The target was a mean nearest-neighbour distance of 2.082 Å for SiGe2C (Cm), with a tolerance of 0.001 Å, and the setting to find was the strain along [001] under uniaxial stress. All runs used r2SCAN in VASP 6.6.1. I was limited to runs at 0, +1.5, +3 and +4.5 %, so no intermediate settings were tried.

My first run was at +1.5 %. It gave 2.078 Å. With the result too low, I used the fact that stretching a crystal usually moves its atoms apart to pick the side of the next step. +3 % gave 2.083 Å. Since that was close enough to 2.082 Å, no further runs were needed.